Using MS2 in VASP 6.6.1, we calculated the density of states near the Fermi level for one candidate at a time in order to find which of 11 crystals that contain phosphorus reaches 0.65 states/eV per atom within 0.02 states/eV per atom. Below, the candidates are listed together with their previously known mean atomic mass.

```
candidate  structure  mean atomic mass (u)
TaP        rock salt                 106.0
BP         NiAs type                  20.9
SrRh2P2       I4/mmm                  71.1
Al2B2PN3        Pmm2                  18.6
TaW2MoP4        Amm2                  96.1
Al2In2PN3       Pmm2                  44.6
AlSbP2           R3m                  52.7
Al2Ga2PN3       Pmm2                  33.3
BaRh2P2       I4/mmm                  81.0
Nb4P2O         P-6m2                  64.2
Ga4Sb2PN         R3m                  70.9
```

The selection relied on a trend seen in earlier results for crystals that contain phosphorus, in which a higher mean atomic mass usually accompanies a higher density of states near the Fermi level. BaRh2P2 was calculated first, with a density of states near the Fermi level of 0.53 states/eV per atom. To raise the value, a candidate with a higher mean atomic mass was selected. TaW2MoP4, with 96.1 u, gave 0.37 states/eV per atom. The calculation for TaW2MoP4 moved the result in the wrong direction, showing that other factors besides the mean atomic mass play a part. The search went on. Since the value was too low, TaP was calculated next, its mean atomic mass of 106.0 u being higher. The result was 0.65 states/eV per atom. This crystal thus satisfies the target of 0.65 states/eV per atom and concludes the search.